Can one of 13 crystals of space group R-3m that contain nitrogen reach a band gap of 1.851 eV? A match within 0.100 eV counts. We test candidates one after another with HSE06@PBE, run in GPAW. These calculations start from structures that were already relaxed with r2SCAN.

One property is known from the start: the mean atomic mass. The table lists it for every candidate.

| candidate | mean atomic mass (u) |
|---|---|
| NaN3 | 16.25 |
| Ba2NCl | 81.03 |
| Ge5SnN8 | 42.42 |
| TaAgN2 | 79.21 |
| Mg2NCl | 24.52 |
| MgGeN2 | 31.24 |
| RbN3 | 31.87 |
| MgCN2 | 16.08 |
| CaCN2 | 20.03 |
| NaTaN2 | 57.99 |
| Ba2BrN | 92.14 |
| NaNbN2 | 35.98 |
| LiN3 | 12.24 |

A rule of thumb guides the next pick. In earlier results for crystals of space group R-3m that contain nitrogen, those with a higher mean atomic mass mostly have a smaller band gap.

1. First up is LiN3, with a band gap of 4.888 eV.
2. To bring the value down, we need a higher mean atomic mass. TaAgN2 has 79.21 u and gives 1.881 eV.

That matches the target of 1.851 eV. The search ends here, after two runs.